Which of these 14 crystals that contain aluminium reaches a band gap of 3.626 eV, within 0.200 eV? We find out by running HSE06 in VASP 6.6.1 on one candidate after another.

Here is the formation energy for each candidate, taken from earlier calculations.

| candidate | formation energy (eV/atom) |
|---|---|
| AlCd2AgTe4 (I-42m) | -0.54 |
| Zn2AlCuTe4 (Aem2) | -0.55 |
| SrAlGaS4 (P4/nbm) | -1.44 |
| AlAuS2 (R-3m) | -0.83 |
| Al2InSi3C3N3 (P31m) | -0.65 |
| La2ScAlO6 (C2/m) | -3.60 |
| AlGaAg2S4 (I-4) | -0.76 |
| ScAlO3 (R-3c) | -3.37 |
| ScAlIn2N4 (Cmmm) | -0.61 |
| Al3As2P (I-4m2) | -0.66 |
| Al3CuAs2Te2 (P-4m2) | -0.56 |
| MgAlNO (Pmc2_1) | -2.08 |
| Al3GaO6 (R3) | -2.88 |
| YAl2InN4 (P2/m) | -0.92 |

We can use a trend from earlier results. For crystals that contain aluminium, the band gap is mostly smaller where the formation energy is higher.

Starting with YAl2InN4, we get 2.713 eV.

That is too low, so next we take a crystal with a lower formation energy: SrAlGaS4, whose formation energy is -1.44 eV/atom. It gives 3.735 eV.

That is within the tolerance, so the search is over.